Screening crystals of space group I4/mmm that contain oxygen for a target band gap

We sought which of 15 crystals of space group I4/mmm that contain oxygen has a band gap of 3.25 eV, within 0.10 eV, calculating the band gap one candidate at a time with WC in FLEUR. Structural relaxation preceded these calculations and was done with r2SCAN. The mean atomic mass of each candidate, which was already known, is listed in the following table.

```
candidate  mean atomic mass (u)
Ba2SnO4                    65.3
Sr3Zr2O7                   46.4
La2ScO2                    71.0
Ca2SiO4                    24.6
Mg4ZnO5                    24.3
BaO2                       56.4
CaO2                       24.0
Ca4Bi2O                    84.9
La2BiO2                   103.8
Ba2NbO4                    61.7
Bi2SeO2                   105.8
Ba2IrO4                    75.8
Sr2TiO4                    41.0
Ba2ZrO4                    61.4
La2SbO2                    86.3
```

The choice among the candidates is guided by earlier results for crystals of space group I4/mmm that contain oxygen, in which a higher mean atomic mass mostly came with a smaller band gap. The search starts with Ba2ZrO4, which yields a band gap of 3.04 eV. As the result is too low, Sr3Zr2O7 was taken next because of its lower mean atomic mass, 46.4 u, and it gives 3.19 eV. Sr3Zr2O7 reaches 3.19 eV and thus meets the target, after a total of two runs.